The question addressed here is what share of I replaced by Cl gives ZnTl2I4 (P2_1) a volume per atom of 37.876 Å³, allowing a deviation of 0.600 Å³. It is answered by calculations with PBE in VASP 6.6.1. Runs can be carried out at 0, 25, 50, 75 and 100 % and at no other settings.

The search begins at 75 %, where the result is 35.504 Å³. As the value falls short of the target and the direction is not yet known, the next run is placed at 25 %. It gives 41.959 Å³.

According to a straight line through the last two values, the target should be met at roughly 57 %. The run at 50 %, the nearest setting available, gives 37.628 Å³. This result is close enough to the target, within the stated tolerance, and the search ends at this point.